## Search over biaxial strain in the (001) plane for a chosen minimum optical phonon frequency of SrF2 (fluorite)

The aim was to find the biaxial strain in the (001) plane at which the minimum optical phonon frequency of SrF2 (fluorite) reached 223.92 cm⁻¹, within 0.90 cm⁻¹. Calculations with PBEsol in VASP 6.6.1 were used. Runs were possible only at -2.25, -1.5, -0.75 and 0 %.

Run 1 was made at 0 % and gave 216.60 cm⁻¹.

The search opened at an extreme setting. The value there was under the target, so the next run moved inward to −0.75 %, which yielded 221.72 cm⁻¹.

Since the last step had not gone far enough, the search continued to −2.25 %, which gave 230.73 cm⁻¹.

With the target between the values at −2.25 % and −0.75 %, the next setting was −1.5 %. It returned 226.40 cm⁻¹.

No available setting satisfied the tolerance. The two neighbouring runs, −1.5 % and −0.75 %, enclosed 223.92 cm⁻¹ between them. The nearer result belonged to −0.75 % (221.72 cm⁻¹), and linear interpolation indicated about −1.10 %.